Determination of the biaxial strain in the (100) plane at which Cd3Hg2Te5 (R3m) attains a target density

The question addressed was at which biaxial strain in the (100) plane the density of Cd3Hg2Te5 (R3m) attains 6.27 g/cm³, within 0.01 g/cm³. It was answered by MACE-MPA-0 calculations performed with MACE. Calculations can be performed only at the following settings: -2, -1, 0, +1 and +2 %.

The starting point was 0 %, for which 6.19 g/cm³ was found. So far the result is too low. It is known that stretching a crystal usually lowers its density. Accordingly, -2 % is chosen as the next setting, and 6.35 g/cm³ is obtained. A linear estimate from the two most recent runs gives about -1.0 %. Since -1 % is the nearest available setting, it was used. The result was 6.27 g/cm³. The tolerance is met, and the search is concluded with three runs in total.